Control of strain normal to the plane in Si4Sn (Cm) by biaxial strain in the (001) plane

At which biaxial strain in the (001) plane does the strain normal to the plane of Si4Sn (Cm) come to −1.2 %, within 0.2 %? Calculations with MACE-MPA-0, performed in MACE, are used to answer this. Calculations are available only at the following settings: -2.4, -1.2, +1.2 and +2.4 %.

At −1.2 %, the initial run gives 0.8 %. At this stage the result is too high. It is known that a crystal that is stretched in a plane usually gets thinner across it. The search therefore moves to +2.4 %, where the value is −1.5 %. As the runs at −1.2 % and +2.4 % bracket the target, +1.2 % is tried next. It gives −0.7 %. The target of −1.2 % lies between the results for the neighbouring settings +1.2 % and +2.4 %, but neither result is within the tolerance. The closest is +2.4 %, with −1.5 %. A straight line between the two results reaches the target at about +1.9 %.